Looking through crystals of space group C222 for a target value of density

Target: a density of 5.6 g/cm³, within 0.2 g/cm³, for one of 10 crystals of space group C222. Calculations are done one at a time with LDA in SIESTA. The mean atomic mass, already known, is listed for each candidate:

| candidate | mean atomic mass (u) |
|---|---|
| TiMo2Si6 | 45.4 |
| Hf3VO8 | 59.5 |
| HfSi2O6 | 36.7 |
| Ca2YTaF12 | 36.1 |
| ZrSi2O6 | 27.0 |
| Hf2TiSi6 | 63.7 |
| TiSi2O6 | 22.2 |
| Ba2YTaF12 | 48.3 |
| Al4Ni2W3 | 86.3 |
| ZrHf2NbO8 | 55.8 |

Choice of candidate uses a trend from earlier results: among crystals of space group C222, those with a higher mean atomic mass mostly have a higher density.

Starting with ZrHf2NbO8, the density comes out at 6.9 g/cm³. Since the value is too high, a crystal with a lower mean atomic mass is chosen next. This is TiMo2Si6, with 45.4 u, and it gives 5.7 g/cm³. It meets the target of 5.6 g/cm³. This is the crystal sought.